For YAl2InN4 (P-42m), the minimum direct gap is to be brought to 1.81 eV within 0.01 eV by choosing the biaxial strain in the (110) plane. Runs use PBE in SIESTA. No setting other than 0, +0.5, +1 and +1.5 % can be run.

The first run, at 0 %, gives 1.88 eV.

+1 % comes next and gives 1.81 eV. The opening run, made at the end of the range, came out too high, which left only one direction to search.

The result is within the tolerance. The search is complete after two runs.